**Tuning the volume per atom of Al4GeC2 (R3m) by pressure**

The question is at which pressure the volume per atom of Al4GeC2 (R3m) reaches 14.28 Å³, within 0.05 Å³. We answer it with PBE calculations in VASP 6.6.1. In this protocol, the allowed settings are fixed to 0, 2, 4 and 8 GPa. Intermediate settings cannot be run.

The starting point is 8 GPa, with a result of 13.58 Å³. Known from physics: pressure lowers the volume per atom. With the current value too low, the search moves to 4 GPa and obtains 14.04 Å³.

The last two runs, joined by a straight line, point to roughly 1.9 GPa. At 2 GPa, the nearest setting available, the result is 14.30 Å³. This lies within the tolerance around the target of 14.28 Å³, so the search ends after three runs.